Search over pressure for a target lattice parameter a of FeSi (P2_13)

The question was at which pressure the lattice parameter a of FeSi (P2_13) reached 4.3542 Å, within 0.0040 Å. I answered it with calculations using LDA in SIESTA. The set of settings open to calculation was 0, 4, 8, 12 and 16 GPa, and nothing else.

At 12 GPa, the first result was 4.3149 Å. The result so far was too low, and pressure usually shortens the lattice parameters. That pointed to 4 GPa as the next setting, which gave 4.3556 Å.

That was within the tolerance of the target, so the search stopped there. For exactly 4.3542 Å, interpolating between the runs gave a setting of about 4.28 GPa.